Question: at which biaxial strain in the (001) plane does the in-plane stress of PtRhW6 (P4/mmm) come to 2.195 GPa, within 0.500 GPa? I answer it with MACE-MPA-0 calculations in MACE. I have no settings other than -2, -1, +1 and +2 % to work with.

Starting point -1 %. Result: -2.800 GPa. So far the result is too low. I know that more stretching needs more tensile stress. That points to +2 %, and there I got 3.482 GPa. Drawing a straight line through the last two results, I expect the target at about +1.4 %. At +1 %, the nearest setting, the result is 2.037 GPa. That meets the target of 2.195 GPa, and I end the search.